From a set of 10 crystals that contain lead, a crystal with a mean nearest-neighbour distance of 3.083 Å is sought, with a tolerance of 0.030 Å. The mean nearest-neighbour distance is computed for one candidate at a time using PBEsol in SIESTA 5.4.2. The mean atomic mass is already known for each candidate and is listed in the following table.

```
candidate     structure  mean atomic mass (u)
MgPb               R-3m                115.75
NbAlPb2O6        P4/mmm                 63.03
CdPbTe2            P3m1                143.70
Pb4Se3S           P-6m2                137.22
Au2PbAsP           Amm2                141.41
GeSnPb6C6           R3m                107.61
ScPb2BiS6         Fm-3m                 86.07
Rb2PbClF6         Fm-3m                 52.76
Pb4Te3Se           R-3m                161.32
Cs4GePb3Br12      Im-3m                109.24
```

The selection of candidates is guided by earlier results for crystals that contain lead, in which a higher mean atomic mass mostly goes with a larger mean nearest-neighbour distance.

For ScPb2BiS6, the first crystal considered, the calculation gives 2.677 Å.

Since the result falls short of the target, the next candidate should have a higher mean atomic mass. MgPb, at 115.75 u, is selected and yields 3.181 Å.

On a linear estimate from the last two results, the target corresponds to a mean atomic mass of about 109.98 u. The candidate nearest to this is Cs4GePb3Br12, at 109.24 u, and the calculation gives 3.097 Å.

This is the crystal that was sought, and the search concludes here.